Among 12 crystals of two elements, one with a minimum direct gap of 4.6 eV within 0.1 eV is sought. The calculations use PBE in GPAW 26.7.0, one candidate at a time. All structures come from an earlier relaxation with LDA. Known values of mean atomic mass for the candidates are collected below.

| candidate | mean atomic mass (u) |
|---|---|
| Si3N4 (P6_3/m) | 20.04 |
| HfO2 (P3_121) | 70.16 |
| SnO2 (P3_121) | 50.24 |
| TiO2 (I4_1/amd) | 26.62 |
| SnC (P3m1) | 65.36 |
| SnO2 (rutile) | 50.24 |
| GaN (zinc blende) | 41.87 |
| GeO2 (P3_121) | 34.88 |
| SiO2 (P3_121) | 20.03 |
| PbTe (rock salt) | 167.40 |
| AlP (wurtzite) | 28.98 |
| AlAs (wurtzite) | 50.95 |

Guiding the choice is a rule from earlier results for crystals of two elements: as mean atomic mass rises, minimum direct gap mostly falls.

The first candidate is SnO2 (rutile), with a minimum direct gap of 1.3 eV.

The value lies below the target. A candidate with a lower mean atomic mass is needed. SiO2, at 20.03 u, gives 6.3 eV.

Joining the last two results by a straight line gives a mean atomic mass of about 30.30 u. AlP, with 28.98 u, is nearest among those left and yields 2.5 eV.

Next, TiO2 is chosen, since its mean atomic mass of 26.62 u lies nearest to the 24.03 u given by a straight line through the last two results. It gives 2.5 eV.

Since the result is too low, Si3N4 is chosen next for its lower mean atomic mass of 20.04 u, and it gives 4.6 eV.

With this result the crystal that was looked for has been found.